The question is which of 10 crystals that contain tin reaches an estimated Vickers hardness of 2.14 GPa, with a tolerance of 0.40 GPa. SevenNet-0 calculations in SevenNet test one candidate at a time.

Earlier calculations supply the volume per atom for all candidates, which are listed here.

```
candidate         volume per atom (Å³)
SiGe4SnN8 (R3m)                  10.51
Si5Sn3 (R3)                      23.43
Si7Ge4Sn (Cm)                    22.56
Si2Ge3Sn (I-4m2)                 24.10
Si4GeSn3 (R3)                    24.05
Sn3N4 (P6_3/m)                   17.40
Si5Sn2C (Cmm2)                   20.46
Si5Ge8Sn6C (Pm)                  24.60
GeSn2N4 (Pm)                     15.72
Ge2SnN4 (R3m)                    11.46
```

For crystals that contain tin, earlier results show that the estimated Vickers hardness is mostly lower when the volume per atom is larger, so the next candidate is chosen with that in mind.

The first candidate is Si5Sn2C, and its estimated Vickers hardness comes out as 4.61 GPa.

That lies above the target. Choosing a larger volume per atom leads to Si5Sn3, at 23.43 Å³, which gives 1.75 GPa.

This crystal meets the target within the tolerance, which ends the search.